### The pressure needed for a target volume per atom in KMgF3 (cubic perovskite)

For KMgF3 (cubic perovskite) we search for the pressure that gives a volume per atom of 12.4 Å³ within 0.1 Å³. Each run is a PBEsol+D3(BJ) calculation in GPAW. Runs are possible only at 0, 3, 6 and 9 GPa.

A first calculation at 3 GPa yields 11.9 Å³.

The value so far is too low. Since pressure lowers the volume per atom, the next setting to try is 0 GPa, which gives 12.4 Å³. That is within the tolerance, so the search ends here.